### Finding the biaxial strain in the (001) plane that gives Mg2Zn2Te3Se (Pm) a chosen density

The goal is the biaxial strain in the (001) plane at which Mg2Zn2Te3Se (Pm) has a density of 4.23 g/cm³, to within 0.01 g/cm³. Each run uses MACE-MPA-0 in MACE. Calculations can be done for 0, +1, +2 and +3 % and for no other setting.

We start at +1 % and get 4.29 g/cm³. The result is too high, and stretching a crystal usually lowers its density. So +2 % is the next setting. It yields 4.23 g/cm³. That is within the tolerance, so no further run is needed. Total: two runs.